The task: find, among 9 crystals that contain tantalum, a crystal whose median optical transition energy comes within 0.10 eV of 8.77 eV. VASP 6.6.1 computes one candidate after the other with PBEsol. From earlier calculations, the band gap of each candidate is known. The values are as follows.

| candidate | band gap (eV) |
|---|---|
| LaTaSn2O6 (Fm-3m) | 1.18 |
| CaTa2Bi2O9 (I4/mmm) | 2.08 |
| Ta2PbBi2O9 (I4/mmm) | 1.92 |
| TaNbIn2O8 (P2) | 3.35 |
| Y2TaNbO8 (P2) | 3.55 |
| Li3TaO4 (I-43m) | 4.37 |
| Ta2MoO8 (Cmm2) | 1.26 |
| ScTaSn2O6 (Fm-3m) | 1.78 |
| Ba2TaBiO6 (R-3) | 2.45 |

The search draws on a trend in earlier results for crystals that contain tantalum. Those with a larger band gap mostly show a higher median optical transition energy. The first candidate is Ba2TaBiO6, and its median optical transition energy comes out at 6.33 eV. The result falls short. The next candidate, Y2TaNbO8, has a larger band gap of 3.55 eV and yields 8.13 eV. That is too low, so we pick a crystal with a larger band gap: Li3TaO4, with 4.37 eV. It gives 8.80 eV. This is the crystal the search is after, found after three runs.